## Searching crystals with the wurtzite structure for a wanted lattice parameter c

We looked for a crystal among 11 crystals with the wurtzite structure whose lattice parameter c is 7.56 Å, with a tolerance of 0.04 Å. Each candidate was calculated in turn with SevenNet-l3i5 in SevenNet.

For every candidate the mean atomic mass is already known, and we list it here.

\begin{tabular}{lr}
\hline
candidate & mean atomic mass (u) \\
\hline
CuBr & 72 \\
GaSb & 96 \\
GePb & 140 \\
ZnS & 49 \\
GaN & 42 \\
SiGe & 50 \\
GaAs & 72 \\
GaP & 50 \\
AlSb & 74 \\
GeSn & 96 \\
InP & 73 \\
\hline
\end{tabular}

Previous results for crystals with the wurtzite structure suggest that the mean atomic mass and the lattice parameter c tend to rise together: a higher mean atomic mass mostly means a larger lattice parameter c. We let this guide our choice. The first candidate is CuBr, and its lattice parameter c comes out as 6.61 Å. This is lower than we want, so we went to GaSb, whose mean atomic mass of 96 u is higher. We get 7.18 Å. The result is too low. GePb, with a mean atomic mass of 140 u, is a candidate with a higher mean atomic mass, and it gives 7.56 Å. So this is the crystal we were looking for.